### Biaxial strain in the (0001) plane needed for a target strain normal to the plane in WMoSe2S2 (P3m1)

Goal: find the biaxial strain in the (0001) plane at which WMoSe2S2 (P3m1) has a strain normal to the plane of 0.115 %, within 0.020 %. We use GFN1-xTB calculations in tblite 0.8.0. The data set covers -1, -0.5, +0.5 and +1 % and no other settings.

Run 1 is at -1 %. The result is 0.235 %.
The last value was too high. It is known that a crystal that is stretched in a plane usually gets thinner across it. The next run therefore uses -0.5 %, and the result is 0.126 %.
The target is met within the tolerance. The search ends after two runs.